## Crystals of space group I-42m with a given formation energy

The search seeks, among 12 crystals of space group I-42m, one with a formation energy of -3.07 eV/atom to within 0.10 eV/atom, calculating each candidate in turn with SevenNet-l3i5 in SevenNet 0.13.0.

Earlier calculations give the following volumes per atom for the candidates.

```
candidate    volume per atom (Å³)
KLaHf2O6                    13.83
Zr3HfS8                     21.18
SrCaHf2O6                   13.51
Hf3SnS8                     20.99
LiScZr2O6                   12.89
ScZr2AuO6                   13.04
Fe2CoNi5Pt8                 13.31
SrHf2PbO6                   14.05
KLaTi2O6                    12.15
Ba6SiGeO10                  17.71
MgZn3Te4                    30.81
Zr3HfO8                     11.64
```

In earlier results for crystals of space group I-42m, those with a larger volume per atom mostly showed a higher formation energy. Candidates are chosen with this in mind.

1. Calculation begins with Ba6SiGeO10, whose formation energy is -2.67 eV/atom.
2. To lower the result, SrHf2PbO6, with a smaller volume per atom of 14.05 Å³, is calculated next: -2.98 eV/atom.

This meets the target of -3.07 eV/atom within the tolerance, so the crystal is the one looked for.